This search targets a density of 7.754 g/cm³ (within 0.008 g/cm³) for AlPd (CsCl type) by varying the biaxial strain in the (110) plane. All runs use MACE-MPA-0 in MACE. Only the settings -1, -0.5, 0, +0.5 and +1 % could be computed, so the answer has to be chosen from among them.

I begin at 0 %, where I find 7.716 g/cm³. At this point my result was too low. It is known that stretching a crystal usually lowers its density, so the next setting I chose was −1 %, and it yielded 7.798 g/cm³.

Following a straight line through the last two runs, the target should lie near −0.46 %. The nearest available setting, −0.5 %, gives 7.758 g/cm³. This is close enough to 7.754 g/cm³ to meet the tolerance, and I stopped there.